### Setting the minimum direct gap of Al3Ga2As5 (I-4m2) by varying the biaxial strain in the (001) plane

Calculations with r2SCAN+D3(BJ) in VASP 6.6.1 are used to find the biaxial strain in the (001) plane at which Al3Ga2As5 (I-4m2) has a minimum direct gap of 1.70 eV, to within 0.02 eV. Calculations are available for -1.6, -0.8, 0, +0.8 and +1.6 % only.

Starting at -1.6 %, a value of 1.74 eV is obtained.

A value that is too high was obtained in the first run, which used the extreme setting. Only one side is therefore left, and 0 % is run next, giving 1.65 eV.

From the last two runs, a straight line suggests about -0.89 %. The closest setting available is -0.8 %, which yields 1.69 eV.

This is within the tolerance, and the search is ended.

The table below gives every run in the order performed.

```
strain (%)  minimum direct gap (eV)
-1.6                           1.74
0                              1.65
-0.8                           1.69
```